This search seeks the biaxial strain in the (0001) plane at which the minimum direct gap of GaAlN2 (P3m1) equals 3.802 eV within 0.008 eV, computed with HSE06@PBE in GPAW. All crystal structures had been relaxed with PBE prior to these calculations. Calculations are available only at -3, -1.5, 0, +1.5 and +3 %.

A first calculation at 0 % yields 3.709 eV.

This is too low, and one run does not show the direction, so a second run follows at +3 %. It gives 3.407 eV.

The last two results, joined by a straight line, meet the target near -0.9 %. At -1.5 %, the closest available setting, the value is 3.780 eV.

The step went the right way but not far enough, so -3 % follows. It gives 3.801 eV.

With this result within tolerance, the search for 3.802 eV ends.

Runs are summarized below in the sequence in which they were carried out.

```
strain (%)  minimum direct gap (eV)
0                             3.709
3                             3.407
-1.5                          3.780
-3                            3.801
```